### Finding the thickness of a film with (001) faces that gives TiN (rock salt) a target mean nearest-neighbour distance

For TiN (rock salt), the thickness of a film with (001) faces is sought at which the mean nearest-neighbour distance comes to 2.084 Å (within 0.001 Å). Calculations with MEAM in LAMMPS were used for this. Only a fixed set of settings can be used for the runs, namely 6.4, 10.6, 14.9 and 19.1 Å.

Starting at 14.9 Å, the result is 2.093 Å. The value is above the target. Since a single run does not show which way to go, a second one was made at 6.4 Å, giving 2.075 Å.

The results at 6.4 Å and 14.9 Å bracket the target. A run at 10.6 Å, between the two, yields 2.084 Å. That lies within the tolerance, and no further runs were needed.